At what pressure does the mean nearest-neighbour distance of CoPdO2 (R-3m) reach 1.9069 Å, to within 0.0010 Å? We answer this with calculations using PBE in VASP. The choice is restricted to 0, 3, 6 and 12 GPa, since these are the only settings at which a run can be made.

Starting at 0 GPa, we find 1.9363 Å. So far the value is too high. Physics gives a clear hint here: pressure usually brings the atoms closer together. Following that hint, we move to 3 GPa and obtain 1.9280 Å. A linear estimate from the last two runs puts the target near 10.6 GPa. The nearest setting we can use is 12 GPa, and it gives 1.9065 Å. The search is finished, since this value is close enough to 1.9069 Å. It took three runs.